This search goes through 11 crystals of space group C2 looking for a band gap of 0.4 eV (tolerance 0.1 eV). Each candidate is calculated on its own, using PBE+D3(BJ) in GPAW. Structures come from an earlier relaxation with PBEsol. The candidates with their known mean atomic mass:

```
candidate	mean atomic mass (u)
K2Ag2SiGeO6	40.9
Si3Ge5Sn2	68.5
Ge5Sn2Pb3	122.2
AlIn4As3N2	73.9
Al3Ga2Sb5	82.9
Al2Ga2InSb5	91.7
Ga2In3Sb5	109.3
Si2SnO6	30.1
ZnHg2Te3	141.6
KCuH2O2	22.8
NaLi2AgH8N4	13.1
```

Among crystals of space group C2, a higher mean atomic mass mostly goes with a smaller band gap in earlier results. We use that to guide the choice.

Starting with AlIn4As3N2: 0.0 eV. Below target. Next is Si3Ge5Sn2, with a lower mean atomic mass (68.5 u). Result: 0.5 eV. Si3Ge5Sn2 meets the target with 0.5 eV, after two runs.